Calculations with PBE, run in Quantum ESPRESSO, are used to find the strain along [001] under uniaxial stress that gives ZrHfO4 (I4_1/a) a density of 8.132 g/cm³ within 0.008 g/cm³. The available settings are limited to -0.8, 0, +0.8 and +1.6 %, and no runs can be made at other values.

The first run, at 0 %, gives 8.074 g/cm³. It is known that stretching a crystal usually lowers its density. With the current value too low, this points to -0.8 % as the next setting, which gives 8.127 g/cm³. This is within the tolerance, and the search ends here.